The mean nearest-neighbour distance of HfTiN (Cmmm) as a function of thickness of a film with (100) faces, and where it meets the target

The question is at which thickness of a film with (100) faces the mean nearest-neighbour distance of HfTiN (Cmmm) reaches 2.0974 Å, to within 0.0008 Å. We answer it by calculation with PBEsol in Quantum ESPRESSO 7.5. The calculations are limited to a fixed set of settings, namely 3.5, 7, 10.4 and 13.9 Å, and no values in between are available.

The first calculation is done at 10.4 Å. It gives 2.1073 Å. That is too high, and from one run we cannot tell which way to go. So we try 7 Å as well, which gives 2.0974 Å. That meets the tolerance, and we can stop after two runs.